We want to find the biaxial strain in the (0001) plane at which the strain normal to the plane of BiSe (P-3m1) reaches 1.88 %, within 0.20 %. To answer this, we run PBE+D3(BJ) calculations in GPAW 26.7.0. The settings open to us are limited to -1.6, -0.8, +0.8 and +1.6 %, so only these can be considered.

Our starting point is +1.6 %. There the result is -1.88 %. The result is too low. Physics helps with the next choice here: a crystal that is stretched in a plane usually gets thinner across it. Following this, we move to -0.8 %, which gives 0.93 %. A linear estimate from the last two runs points to about -1.61 %. The nearest setting we can use is -1.6 %, and it gives 1.98 %. Since this falls within the tolerance, the search ends after three runs.